The question is at which strain along [1-100] under uniaxial stress the minimum direct gap of Al2Se3 (P-3m1) reaches 1.350 eV, within 0.006 eV. Calculations with r2SCAN+D4 in VASP answer it. The geometries come from a prior relaxation with PBE+D3(BJ). Only the settings 0, +0.8, +1.6 and +2.4 % are available for runs.

A first run at 0 % gives 1.473 eV. Run 1 used the outermost setting. The value was above the target. Settings past this end do not exist. The search therefore continues inward with +0.8 %. This run gives 1.429 eV. The last two results define a straight line. It meets the target near +2.24 %. The next run is at +2.4 %, the nearest available setting, and gives 1.347 eV. The target of 1.350 eV is met within the tolerance. The search stops here.